**Adjusting biaxial strain in the (001) plane to reach a set volume per atom in FeCo3 (P4/mmm)**

The aim was to find the biaxial strain in the (001) plane at which the volume per atom of FeCo3 (P4/mmm) reached 10.76 Å³, within 0.01 Å³. Calculations with PBEsol in the unnamed code were used to answer this. Runs were possible only at the following settings: -1, 0, +1 and +2 %.

The search began at -1 %, which gave 10.53 Å³. The current value was too low, and stretching a crystal usually gives it more volume. Accordingly, +1 % was chosen as the next setting. Its run gave 10.70 Å³. From the last two runs, a linear estimate placed the target near +1.7 %. The nearest available setting, +2 %, gave 10.76 Å³. This value was accepted as within the tolerance, which ended the search.